Selecting from crystals of the NiAs type by volume per atom

Which of 11 crystals of the NiAs type has a volume per atom of 35.46 Å³, within 0.70 Å³? The volume per atom is calculated with r2SCAN in VASP 6.6.1, one candidate at a time.

The table gives the mean atomic mass, already known, for every candidate.

| candidate | mean atomic mass (u) |
|---|---|
| InP | 72.90 |
| GaSb | 95.74 |
| CsH | 66.96 |
| PbTe | 167.40 |
| KBr | 59.50 |
| GaP | 50.35 |
| GaN | 41.87 |
| RhBi | 155.94 |
| PdSb | 114.09 |
| GaAs | 72.32 |
| AlAs | 50.95 |

Within crystals of the NiAs type, mean atomic mass and volume per atom mostly rise together in earlier results, with a higher mean atomic mass giving a larger volume per atom. This guides which candidate comes next.

1. The first calculation, for AlAs, gives 18.06 Å³.
2. Too low, so the search moves to a higher mean atomic mass. RhBi, at 155.94 u, gives 21.08 Å³.
3. That lies below the target. Choosing a higher mean atomic mass leads to PbTe, at 167.40 u, which gives 35.43 Å³.

This crystal meets the target within the tolerance, which ends the search.